To identify a crystal with a density of states near the Fermi level of 1.15 states/eV per atom (tolerance 0.03 states/eV per atom) among 12 films that contain nickel, PBE calculations were run in VASP 6.6.1 for one candidate at a time.

For each candidate, the mean nearest-neighbour distance was already available from earlier calculations and is listed here.

| candidate | crystal structure | film | mean nearest-neighbour distance (Å) |
|---|---|---|---|
| TiNi(100) | Cmcm | 8.4 Å | 2.482 |
| NiAg(11-20) | WC type | 6.8 Å | 2.501 |
| Ni2SiGe(001) | P2_1 | 4.7 Å | 2.356 |
| MnFeNi2(101) | – | 8 Å, Mn at the surface | 2.478 |
| Ni2WMo2(100) | C2/m | 7.9 Å | 2.559 |
| AlNiRu2(101) | – | 8 Å, Al at the surface | 2.553 |
| CoNi2Si6(100) | Immm | 3.8 Å | 2.306 |
| Fe2CoNi2(100) | – | 7 Å, Co at the surface | 2.431 |
| NiIrSi2(110) | Pmc2_1 | 8.7 Å | 2.319 |
| Ni3S2(10-11) | R32 | 12.2 Å | 2.230 |
| Fe2NiPt3(001) | P2/m | 13.2 Å | 2.641 |
| NiGe(001) | Pnma | 11.7 Å | 2.364 |

Among films that contain nickel, earlier results showed that the density of states near the Fermi level was mostly higher where the mean nearest-neighbour distance was larger, and candidates were chosen accordingly.

The first candidate was AlNiRu2(101), for which the density of states near the Fermi level came out as 1.23 states/eV per atom. The result was too high, so a crystal with a smaller mean nearest-neighbour distance was chosen next: NiAg(11-20), with a mean nearest-neighbour distance of 2.501 Å. It gave 1.17 states/eV per atom. This crystal was therefore the one sought, and the search ended.